# Which biaxial strain in the (0001) plane gives Ti2BrN (P-6m2) the in-plane stress I wanted

At what biaxial strain in the (0001) plane does Ti2BrN (P-6m2) reach an in-plane stress of -3.2 GPa, within 0.7 GPa? I worked it out with PET-OMat-S calculations in UPET 0.3.1. The only settings I can do runs at are -2, -1, +1 and +2 %.

My first run was at -2 %, which gives -7.6 GPa. The current value is too low. I went to -1 % because more stretching needs more tensile stress, and that run returned -3.7 GPa. That is within the tolerance, so I stopped there.